Question: at which pressure does the lattice parameter a of Os (hcp) reach 2.7183 Å, within 0.0010 Å? Answered with PET-MAD-S 1.6 calculations in UPET 0.3.1. The available settings are 0, 2.5, 5 and 7.5 GPa, and no runs can be made at other values.

Starting at 0 GPa, the result is 2.7384 Å. So far the result is too high. Because pressure usually shortens the lattice parameters, the search moves to 2.5 GPa. The result there is 2.7315 Å. From a linear estimate, the target lies at about 7.3 GPa. Running the nearest setting, 7.5 GPa: 2.7179 Å. This meets the target within the tolerance, and no further runs are needed.

The full set of runs follows, in order of execution.

```
pressure (GPa)   a (Å)
0               2.7384
2.5             2.7315
7.5             2.7179
```